# Matching a target density of states near the Fermi level within crystals that contain iridium

Using optB88-vdW in VASP, I calculate the density of states near the Fermi level of 14 crystals that contain iridium one at a time until one reaches 1.00 states/eV per atom within 0.04 states/eV per atom. The crystal structures used here had been relaxed beforehand with PBE.

For every candidate, the mean atomic mass is known in advance and given below.

```
candidate	structure	mean atomic mass (u)
TaCo3Ir3Mo	Pm	128.8
NiCuIr	Fmm2	104.8
MgIrP2	R3m	69.6
IrRu	WC type	146.6
ZnIr2Si2	P-3m1	101.2
IrRu	R-3m	146.6
Rh2Ir	CdI2 type	132.7
IrRu	CsCl type	146.6
MgIrAs2	R3m	91.6
TiCo3Ir3Mo	Pm	112.2
Pt3IrSi3Ge	Pm	116.8
ZrIr3B2	P6/mmm	114.9
NbCo3Ir3Mo	Pm	117.8
IrRu	P4/mmm	146.6
```

Earlier results for crystals that contain iridium show that those with a higher mean atomic mass mostly have a higher density of states near the Fermi level. I use this to choose the next candidate. The first candidate is MgIrP2, with a density of states near the Fermi level of 0.50 states/eV per atom. The result is below the target. Next is MgIrAs2, with a higher mean atomic mass of 91.6 u, which gives 0.54 states/eV per atom. Too low, so I move to a higher mean atomic mass and pick ZrIr3B2 (114.9 u). The result is 0.38 states/eV per atom. The rule of thumb fails for ZrIr3B2: its result is further from the target. So the mean atomic mass does not settle it, and I keep searching. Since the value is too low, a crystal with a higher mean atomic mass comes next. That is IrRu (WC type), at 146.6 u, and it yields 0.98 states/eV per atom. With this crystal the search is complete after four runs.